## Finding which of the crystals that contain magnesium reach a wanted effective electron mass

Among 13 crystals that contain magnesium, a crystal with an effective electron mass of 0.298 mₑ is sought, with a tolerance of 0.020 mₑ. Each candidate is calculated in turn, using PBEsol in GPAW 26.7.0. The structures were not relaxed at the level used here. They were relaxed beforehand with PBE. The table below lists the band gap for each candidate. The values come from earlier calculations.

```
candidate	band gap (eV)
Mg4Zn4Te5Se3 (Pm)	1.062
Mg2TiSnO6 (P4mm)	2.431
MgCd3Te2Se2 (P3m1)	0.335
MgZn2CdSe4 (P-42m)	1.117
MgZnIn4O8 (F-43m)	1.387
MgPbSeS (R3m)	0.712
MgZn3Te4 (P3m1)	1.102
MgZn3Se4 (P3m1)	1.228
MgSiO3 (C2/c)	4.463
Mg4Zn4Te7Se (Pm)	1.037
La2MgTiO6 (P2_1/c)	3.200
CsMgCl3 (P6_3/mmc)	4.951
MgZnSiGeO6 (R3)	3.294
```

Among crystals that contain magnesium, a larger band gap mostly goes with a larger effective electron mass, as earlier results show. The search uses this to choose the next candidate.

The first calculation is for CsMgCl3. It yields an effective electron mass of 0.375 mₑ.

Since the result is too high, MgSiO3 is chosen next for its smaller band gap of 4.463 eV. It yields 0.423 mₑ.

The rule of thumb fails for MgSiO3, whose result moved away from the target. The band gap does not determine everything. Since the result is too high, MgZnSiGeO6 is chosen next for its smaller band gap of 3.294 eV. It yields 0.299 mₑ.

This crystal is therefore the one that was sought.